### Screening crystals of space group I4/mmm for a crystal with a given maximum zone-centre phonon frequency without LO shift

We search among 12 crystals of space group I4/mmm for a crystal with a maximum zone-centre phonon frequency without LO shift of 643 cm⁻¹, within 20 cm⁻¹. We calculate the maximum zone-centre phonon frequency without LO shift for one candidate at a time with PET-MAD-S 1.6 in UPET.

The candidates and their known mean atomic mass are as follows.

| candidate | mean atomic mass (u) |
|---|---|
| ZrAl3 | 43 |
| BaSn2P2 | 87 |
| TaNi2 | 99 |
| Nb2Ru | 96 |
| Bi2TeO2 | 116 |
| Hf4CN2 | 108 |
| CuAu2Sb2 | 140 |
| Ti2VCN2 | 31 |
| Zn2SnS3 | 58 |
| Ta2Mo5 | 120 |
| Li2BC2 | 10 |
| LaNi2Si2 | 62 |

The choice of candidates follows a trend seen in earlier results for crystals of space group I4/mmm. In these, a higher mean atomic mass usually comes with a lower maximum zone-centre phonon frequency without LO shift. Our first calculation, for Li2BC2, gives 1569 cm⁻¹. A higher mean atomic mass should lower the result, so we calculate Hf4CN2, with 108 u, and find 639 cm⁻¹. This crystal is therefore the one we look for, and the search ends.